The change in volume per atom of bismuth-doped crystals and the choice of a crystal

Calculations with PBEsol in the unnamed plane-wave code are used to find which of 14 bismuth-doped crystals has a change in volume per atom of 1.1 %, within 0.1 %. They are made for one candidate at a time.

The table below lists the distance to the site's neighbours of each candidate, as known from earlier calculations.

<table>
<tr><th>candidate</th><th>crystal structure</th><th>defect</th><th>mean distance to neighbours (Å)</th></tr>
<tr><td>W2B</td><td>I4/mcm</td><td>Bi-doped, cell of 24 atoms</td><td>2.8477</td></tr>
<tr><td>Si9Ge5</td><td>R3m</td><td>Bi-doped, cell of 42 atoms</td><td>2.6868</td></tr>
<tr><td>Si4GeSnC4</td><td>I-4</td><td>Bi-doped, cell of 40 atoms</td><td>2.4927</td></tr>
<tr><td>Zr2Ti3N5</td><td>R-3m</td><td>Bi-doped, cell of 40 atoms</td><td>2.3617</td></tr>
<tr><td>SiSn</td><td>R3m</td><td>Bi-doped, cell of 32 atoms</td><td>2.8687</td></tr>
<tr><td>Zn3TeSeS</td><td>P3m1</td><td>Bi-doped, cell of 36 atoms</td><td>2.6329</td></tr>
<tr><td>CuSn2Sb3</td><td>Cc</td><td>Bi-doped, cell of 36 atoms</td><td>2.9909</td></tr>
<tr><td>Mg4CdTe4Se</td><td>R-3m</td><td>Bi-doped, cell of 30 atoms</td><td>3.0297</td></tr>
<tr><td>MgSnAsP</td><td>I2_12_12_1</td><td>Bi-doped, cell of 32 atoms</td><td>2.7372</td></tr>
<tr><td>Zn2CdHgSe2S2</td><td>Pm</td><td>Bi-doped, cell of 32 atoms</td><td>2.7626</td></tr>
<tr><td>Pb3O4</td><td>Pbam</td><td>Bi-doped, cell of 28 atoms</td><td>2.2614</td></tr>
<tr><td>Cd3Te2Se</td><td>C2</td><td>Bi-doped, cell of 24 atoms</td><td>2.8607</td></tr>
<tr><td>ZrO2</td><td>rutile</td><td>Bi-doped, cell of 24 atoms</td><td>2.2160</td></tr>
<tr><td>Pb2SeS</td><td>R-3m</td><td>Bi-doped, cell of 28 atoms</td><td>2.9110</td></tr>
</table>

The choice is guided by what earlier results show for bismuth-doped crystals: a larger distance to the site's neighbours usually comes with a smaller change in volume per atom.

We begin with Bi-doped SiSn and obtain 0.7 %. Too low. Following the rule of thumb, we choose Bi-doped MgSnAsP, whose distance to the site's neighbours of 2.7372 Å is smaller, and find 1.1 %. Its result lies within the tolerance of the target, so this is the crystal sought, found after two runs.